Search over pressure for In8Te6SeS (Cmm2). Goal: mean nearest-neighbour distance = 2.84 Å within 0.01 Å. Runs: r2SCAN+rVV10, VASP 6.6.1. Runs are available only at 0, 1.5, 3 and 4.5 GPa.

At 0 GPa: 2.90 Å. 1.5 GPa was chosen next because pressure usually brings the atoms closer together and the value so far is too high. It gives 2.88 Å.

Estimate by straight line: 4.5 GPa. Next run at 4.5 GPa: 2.84 Å. The result is close enough to 2.84 Å. Search ends.

Summary of all runs above, oldest first:

| pressure (GPa) | mean nearest-neighbour distance (Å) |
|---|---|
| 0 | 2.90 |
| 1.5 | 2.88 |
| 4.5 | 2.84 |